At what share of Li replaced by Na does Li2S (antifluorite) reach a volume per atom of 19.678 Å³, to within 0.300 Å³? Calculations with PBEsol in GPAW answer this. Only the settings 16.7, 50, 83.3 and 100 % are available for runs.

The search begins with a run at 83.3 %, giving 21.727 Å³. Too high, then, and with one run there is no telling which direction helps. A run at 50 % follows and yields 19.479 Å³. That is close enough to the target of 19.678 Å³, and the search stops after two runs.